The goal is an elastic constant C33 of 37.2 GPa, within 0.3 GPa. The candidates are 9 crystals of space group P-31m. We compute them one by one using rVV10 in the unnamed code. Here is the formation energy of each candidate. We know these from earlier calculations.

| candidate | formation energy (eV/atom) |
|---|---|
| ScSiS3 | −1.346 |
| InGeTe3 | −0.160 |
| ScSiSe3 | −1.019 |
| ScSiTe3 | −0.643 |
| AlGeTe3 | −0.206 |
| HfTi2Se6 | −1.135 |
| GeBiTe3 | −0.144 |
| GaGeTe3 | −0.092 |
| AlSnTe3 | −0.189 |

Earlier results give us a hint for crystals of space group P-31m. Those with a higher formation energy mostly have a lower elastic constant C33. We let this guide the choice.

Take AlGeTe3 first. It gives 32.5 GPa.

The value is below the target. Next comes a crystal with a lower formation energy: ScSiTe3, at −0.643 eV/atom. Its result is 33.5 GPa.

Below target. We go to ScSiSe3, with its lower formation energy of −1.019 eV/atom, and get 37.1 GPa.

This meets 37.2 GPa within the tolerance. So the search has found its crystal.